The thickness of a film with (10-10) faces at which the mean nearest-neighbour distance of Na2MgPb (P6_3/mmc) reaches 2.984 Å, within 0.005 Å, is sought by calculations with SevenNet-l3i5+D3(BJ) in SevenNet. Runs are restricted to 4.5, 8.9, 13.4 and 17.8 Å.

A value of 3.055 Å results from the initial run at 8.9 Å. A second run at 17.8 Å is needed, because the first value is too high and one run gives no direction. It yields 3.074 Å.

The last step went the wrong way, so 4.5 Å, on the other side, is run next. It gives 2.981 Å. With 2.981 Å at 4.5 Å, the target is reached.

The table below lists every run described above, in the order performed.

```
thickness (Å)  mean nearest-neighbour distance (Å)
8.9                                          3.055
17.8                                         3.074
4.5                                          2.981
```